## Finding the biaxial strain in the (0001) plane that gives WGe3Pb3O12 (R3) a chosen in-plane stress

We want the biaxial strain in the (0001) plane that brings the in-plane stress of WGe3Pb3O12 (R3) to 0.42 GPa, to within 0.09 GPa. Calculations with PBEsol in Quantum ESPRESSO are used to find it. Runs are limited to -2, -1, +1 and +2 %, and no other setting can be chosen.

The search begins with a run at +2 %, which gives 0.97 GPa.

The next run uses -1 %. It was chosen because the value so far is too high and because more stretching needs more tensile stress. The result is -0.46 GPa.

Drawing a straight line through the last two results, we expect the target near +0.8 %. We run the closest available setting, +1 %, and get 0.48 GPa.

With 0.48 GPa at +1 %, the target is met, after three runs.